Setting the density of LiCu2Si (Heusler) by pressure

For LiCu2Si (Heusler), we look for the pressure that brings the density to 5.96 g/cm³, to within 0.05 g/cm³, using PBEsol calculations in VASP 6.6.1. The available settings are limited to 0, 5, 10, 15 and 20 GPa.

At 0 GPa, the first result is 5.85 g/cm³.

10 GPa comes next, because the value is too low and pressure raises the density. This run gives 6.29 g/cm³.

The target lies between the results at 0 GPa and 10 GPa, so the next run is at 5 GPa, between the two. It gives 6.09 g/cm³.

The target of 5.96 g/cm³ lies between what 0 GPa and 5 GPa give, and those two are neighbours, so no setting remains to try. Neither result is within tolerance. The best available is 0 GPa with 5.85 g/cm³, and linear interpolation suggests about 2.3 GPa.